At which biaxial strain in the (001) plane does the density of AlIn6Sb3As4 (Imm2) come to 5.366 g/cm³, within 0.004 g/cm³? I tried to answer this with SevenNet-l3i5+D3(BJ) calculations in SevenNet 0.13.0. I could only run the calculations at -1, -0.5, 0, +0.5 and +1 %, so the answer has to come from those settings.

I started at -1 % and got 5.432 g/cm³. So far the value was too high. It is well established that stretching a crystal usually lowers its density, so the next setting to try was -0.5 %, and it gave 5.410 g/cm³.

By a straight line through the last two points, the target should lie around +0.50 %. At +0.5 %, the nearest setting, the result is 5.367 g/cm³. This falls within the tolerance, and I stopped there.

The following table collects each of the runs mentioned so far, from first to last.

```
strain (%)	density (g/cm³)
-1	5.432
-0.5	5.410
0.5	5.367
```